Out of 14 crystals that contain ruthenium, one with a density of states near the Fermi level of 0.752 states/eV per atom is sought, within 0.030 states/eV per atom. Each candidate is calculated in turn with LDA in VASP 6.6.1. Before these calculations, the structures had been relaxed with PBEsol. The mean atomic mass is already known for every candidate:

```
candidate   structure  mean atomic mass (u)
CuRu          WC type                    82
Al2CoRu        P4/mmm                    53
Al3CoRhRu        Amm2                    57
La2AlRuO6        I4/m                    50
Cu2Ru            Immm                    76
Co3RuSi3Ge         R3                    54
RuO2           rutile                    44
NiRuGe4          R-3m                    75
AlCoRu           Cmcm                    62
NiRuSi4          R-3m                    45
AlRuBi2O6       Fm-3m                    64
CoRu8          I4/mmm                    96
RuGe             C2/m                    87
Co3RuSi4           R3                    49
```

Earlier results for crystals that contain ruthenium show that those with a higher mean atomic mass mostly have a higher density of states near the Fermi level. This guides the choice of the next candidate.

1. For a start, NiRuGe4 is taken. Its density of states near the Fermi level is 0.497 states/eV per atom.
2. The result is below the target. A crystal with a higher mean atomic mass is next, RuGe at 87 u, and it gives 0.714 states/eV per atom.
3. The value lies below the target, so the next candidate needs a higher mean atomic mass. CoRu8, with 96 u, gives 1.108 states/eV per atom.

The search ends without a match. Based on the results so far and the rule that guided the search, the wanted crystal should have a mean atomic mass between 87 u and 96 u. None of the untried candidates falls in that range. The closest result was that of RuGe, at 0.714 states/eV per atom.